**Selecting among crystals that contain tellurium by volume per atom**

Which of 13 crystals that contain tellurium has a volume per atom of 26.957 Å³, within 0.500 Å³? The volume per atom is calculated for one candidate at a time with SevenNet-0 in SevenNet.

For each candidate, the mean atomic mass is known in advance, as listed below.

```json
[
  {"candidate": "Li2Ga2TeS3", "structure": "C2", "mean atomic mass (u)": 47.1},
  {"candidate": "In2TeS", "structure": "Pmn2_1", "mean atomic mass (u)": 97.3},
  {"candidate": "Ga2CuAgTe2Se2", "structure": "C2", "mean atomic mass (u)": 90.5},
  {"candidate": "Zn2Cd2TeSe3", "structure": "P3m1", "mean atomic mass (u)": 90.0},
  {"candidate": "CdTe", "structure": "zinc blende", "mean atomic mass (u)": 120.0},
  {"candidate": "Zn2TeSe", "structure": "P-4m2", "mean atomic mass (u)": 84.3},
  {"candidate": "ScAuTe2", "structure": "R-3m", "mean atomic mass (u)": 124.3},
  {"candidate": "Cd2Hg2Te3Se", "structure": "Pmm2", "mean atomic mass (u)": 136.0},
  {"candidate": "GeSnSb4Te8", "structure": "Cm", "mean atomic mass (u)": 121.4},
  {"candidate": "TiTe", "structure": "NiAs type", "mean atomic mass (u)": 87.7},
  {"candidate": "Ce2TeS2", "structure": "P-3m1", "mean atomic mass (u)": 94.4},
  {"candidate": "AgInTe2", "structure": "I-42d", "mean atomic mass (u)": 119.5},
  {"candidate": "La2TeO2", "structure": "I4/mmm", "mean atomic mass (u)": 87.5}
]
```

The choice is guided by a trend seen in earlier results for crystals that contain tellurium. In these, the volume per atom is mostly larger where the mean atomic mass is higher.

We begin with Ce2TeS2, which gives 28.926 Å³.

This is too high, so a crystal with a lower mean atomic mass comes next. It is Zn2TeSe, with a mean atomic mass of 84.3 u, and it gives 26.550 Å³.

With this result the target is met within the tolerance. This crystal is the answer, and the search took two runs.